## Finding the biaxial strain in the (0001) plane that gives CaSnBi2O6 (R-3) a chosen band gap

We seek the biaxial strain in the (0001) plane at which CaSnBi2O6 (R-3) has a band gap of 2.71 eV, to within 0.01 eV. The answer comes from PBE calculations run in GPAW 26.7.0. No settings other than -1.5, -0.75, 0, +0.75 and +1.5 % can be run.

At 0 %, the first calculation gives 2.85 eV. The target lies below this value. A second run at -1.5 % is needed to see which way the value moves. It returns 2.71 eV. The target of 2.71 eV is thus met within the tolerance. The search ends after two runs.